The question is at which strain along [001] under uniaxial stress the volume per atom of Ta (P4_2/mnm) reaches 18.59 Å³, within 0.01 Å³. I answered it with SevenNet-l3i5 calculations in SevenNet 0.13.0. Only the following settings are available for the runs: -3, -2, -1 and 0 %.

At 0 % the result is 18.71 Å³. The value so far is too high. Since stretching a crystal usually gives it more volume, the next setting to try is -1 %, and that gives 18.67 Å³.

The linear estimate through the last two runs is about -3.0 %. Running the nearest setting, -3 %, gives 18.60 Å³. That meets the target within the tolerance, and the search ends here.